The task is to find a crystal with a maximum zone-centre phonon frequency without LO shift of 377.75 cm⁻¹, within 8.00 cm⁻¹, among 11 crystals that contain silicon. The maximum zone-centre phonon frequency without LO shift of each candidate is computed separately with PW91 in VASP.

Earlier calculations give the following values of mean nearest-neighbour distance for the candidates.

| candidate | mean nearest-neighbour distance (Å) |
|---|---|
| ZrSiS (P4/nmm) | 2.615 |
| RuSi (CsCl type) | 2.550 |
| CrSi2 (fluorite) | 2.455 |
| Si7Ge (P-43m) | 2.378 |
| Si6SnPb (R3m) | 2.472 |
| Si7Ge8Sn (P-4m2) | 2.452 |
| CoSi2 (fluorite) | 2.323 |
| SiGe (Pmna) | 2.403 |
| Si3Ge (P3m1) | 2.387 |
| SiSn2Pb (P-4m2) | 2.750 |
| HfSiC2 (P-4m2) | 2.006 |

The choice is guided by a trend seen in earlier results for crystals that contain silicon: a larger mean nearest-neighbour distance mostly comes with a lower maximum zone-centre phonon frequency without LO shift.

Start with Si7Ge. The result is 485.52 cm⁻¹.

The result exceeds the target. We therefore choose RuSi, whose mean nearest-neighbour distance is larger (2.550 Å), and obtain 210.05 cm⁻¹.

A linear estimate based on the last two runs points to a mean nearest-neighbour distance of about 2.445 Å. Si7Ge8Sn, at 2.452 Å, is the nearest remaining choice and gives 391.59 cm⁻¹.

Linear estimate from the last two points: a mean nearest-neighbour distance of about 2.459 Å. The closest remaining candidate is CrSi2, at 2.455 Å, which gives 306.92 cm⁻¹.

Result: no crystal found. The target was 377.75 cm⁻¹, and by the guiding rule the mean nearest-neighbour distance of a suitable crystal should lie between 2.452 Å and 2.455 Å. None of the candidates not yet tried has mean nearest-neighbour distance in this interval. The nearest value obtained was 391.59 cm⁻¹, for Si7Ge8Sn.